We looked for the biaxial strain in the (001) plane that brings the mean nearest-neighbour distance of Ba2TiPbO6 (Amm2) to 2.1338 Å (tolerance 0.0006 Å), calculating with PBE in VASP. Only -1.5, 0, +1.5 and +3 % can be used as settings for the runs.

The run at 0 % comes out at 2.1384 Å. At this stage the value is too high. Given that stretching a crystal usually moves its atoms apart, the next setting is -1.5 %, at 2.1334 Å. This meets the target: -1.5 % gives 2.1334 Å, after two runs in all.